The task is to pick from 11 crystals that contain zirconium one whose maximum zone-centre phonon frequency without LO shift is 200.8 cm⁻¹, to within 20.0 cm⁻¹. I run MACE-MPA-0 calculations in MACE for one candidate after another. Below is the mean atomic mass of every candidate, known before the search.

```
candidate    structure  mean atomic mass (u)
ZrGeO4           P-4m2                  38.0
ZrTiMo2N4         P3m1                  48.4
ZrTaAl4           Imma                  63.4
CaZrSnPbO6       F-43m                  55.3
Zr2TiTaSi4        Pmm2                  65.5
ZrPt         CsCl type                 143.2
Zr4CoAu           I422                 103.5
ZrRu2PbO6       P4/mmm                  59.7
ScZr3Al12         P4mm                  40.2
ZrTiSi2           Pmm2                  48.8
Zr2Ti2Si3Ge         Pm                  54.4
```

Earlier results for crystals that contain zirconium show that those with a higher mean atomic mass mostly have a lower maximum zone-centre phonon frequency without LO shift. I use this to choose the next candidate.

The first candidate is ZrTaAl4. Its maximum zone-centre phonon frequency without LO shift is 332.6 cm⁻¹.

Too high. I move to a higher mean atomic mass and choose Zr2TiTaSi4 (65.5 u), which gives 348.5 cm⁻¹.

The result for Zr2TiTaSi4 moved away from the target, against the rule of thumb. So the mean atomic mass is not all that counts, and I continue the search. To bring the value down I need a higher mean atomic mass, so I calculate Zr4CoAu (103.5 u) and find 208.4 cm⁻¹.

This crystal meets the requirement, and the search ends.